# Selecting one of the crystals of three elements by its volume per atom

Among 11 crystals of three elements, one was sought whose volume per atom came to 15.7 Å³, to within 0.3 Å³. The candidates were calculated one by one with r2SCAN, using VASP. The table below lists the mean atomic mass of the candidates, which was known before the search began.

```
candidate             mean atomic mass (u)
HgCdSe2 (P3m1)                       117.7
CoNi2Pt12 (I4/m)                     167.8
CdGeB4 (Pmmm)                         38.0
Si3SnC4 (Amm2)                        31.4
HfSn3O8 (C222)                        55.2
VPtSi (half-Heusler)                  91.4
TaNb4P5 (P-6m2)                       70.7
ZrFe6Ge6 (P6/mmm)                     66.3
AlGa7C6 (Pm)                          41.9
SmGa3Au (I-4m2)                      111.3
Al6AuSn (P4/mmm)                      59.7
```

Among crystals of three elements, a higher mean atomic mass had mostly gone with a larger volume per atom in earlier results. The choice of candidates followed this trend.

For HgCdSe2, the first candidate, the volume per atom was 29.3 Å³. The value lay above the target. The next candidate therefore had a lower mean atomic mass: Si3SnC4, with 31.4 u, which gave 11.7 Å³. A linear estimate from the last two results placed the target near a mean atomic mass of 51.0 u. The closest remaining candidate was HfSn3O8, with 55.2 u, which gave 13.7 Å³. By a linear estimate through the last two results, the target lay at a mean atomic mass of about 79.0 u. Of those not yet calculated, TaNb4P5, at 70.7 u, came closest. It gave 15.9 Å³. This crystal was therefore the one sought, and the search ended after four runs.